For BaAg2Se2 (I4/mmm), the question is which biaxial strain in the (001) plane gives an in-plane stress of 0.8 GPa within 0.2 GPa. Each run is a PBE calculation in VASP. Calculations are available only at -2, -1, +1 and +2 %.

First run: +2 %, giving 1.5 GPa.

The last result is too high. As more stretching needs more tensile stress, the next candidate is -1 %, whose run gives -0.8 GPa.

The last two results, joined by a straight line, point to about +1.1 %. At +1 %, the nearest setting, the result is 0.8 GPa.

This is within the tolerance of the target, and the search ends after three runs.